**Target volume per atom: a search through crystals of space group Pmm2**

Target: a volume per atom of 37.339 Å³, within 0.400 Å³. Candidates: 9 crystals of space group Pmm2. Each is calculated in turn with r2SCAN+D4 in VASP.

The candidates and their known mean atomic masses are as follows.

```
candidate     mean atomic mass (u)
ZnCdI2Br2                     98.6
Mg3CdTe3S                     75.0
CdHg3Te3S                    141.1
CsGaSeO                       74.4
AlInAsP                       61.9
Al7GaN8                       23.2
AlGaIn2As2P2                  67.3
CdHgI2Br2                    121.1
AlGaIn2As4                    78.3
```

For crystals of space group Pmm2, earlier results link the mean atomic mass to the volume per atom. A higher mean atomic mass mostly means a larger volume per atom. Candidates are chosen accordingly.

The first candidate is AlGaIn2As4. Its volume per atom comes out as 25.239 Å³.

The last result is too low. A crystal with a higher mean atomic mass is next. This is CdHgI2Br2, with a mean atomic mass of 121.1 u. It gives 37.271 Å³.

The condition is fulfilled by this crystal. No further candidates are examined.